## Crystals of two elements: screening by longitudinal speed of sound

This entry searches 11 crystals of two elements for a longitudinal speed of sound of 4.4 km/s, allowing a deviation of 0.1 km/s. Each candidate is calculated separately with PET-OMat-S in UPET. Known in advance for all candidates is the mean atomic mass, as listed here:

```
candidate           mean atomic mass (u)
Li2Al (Cmcm)                          14
FeRu (R-3m)                           78
AlCu (NiAs type)                      45
ScSe (NiAs type)                      62
Co2Rh (C2/m)                          74
Ni3Au (Cu3Au type)                    93
Ta2Mo (P-3m1)                        153
Si7Ge3 (I-4m2)                        41
PdSe (P4_2/mmc)                       93
Sr3As2 (Fdd2)                         83
Co4Ru (C2/m)                          67
```

The choice follows a trend seen in earlier results for crystals of two elements, in which a higher mean atomic mass mostly goes with a lower longitudinal speed of sound.

The first candidate is Co4Ru, for which the longitudinal speed of sound comes out as 5.5 km/s.

Since the value is too high, Ni3Au is calculated next, its mean atomic mass (93 u) being higher. The result is 4.7 km/s.

This is too high, so a crystal with a higher mean atomic mass is taken next: Ta2Mo, whose mean atomic mass is 153 u. It gives 4.4 km/s.

Since this result is within the tolerance, the crystal in question is the one looked for.